Sought is the biaxial strain in the (10-10) plane at which ZnS (wurtzite) has a volume per atom of 19.400 Å³, within 0.030 Å³. Calculations with PBEsol in VASP are used. The settings available for runs are limited to -0.75, 0, +0.75 and +1.5 %.

At 0 %, a value of 19.250 Å³ is obtained.
It is known that stretching a crystal usually gives it more volume. With the current value too low, +1.5 % was therefore chosen next, and 19.589 Å³ was obtained.
From a straight line through the last two results, the target is expected at about +0.66 %. The run at +0.75 %, the nearest possible, gives 19.419 Å³.
This result lies within the tolerance of the target value, so no further runs were made.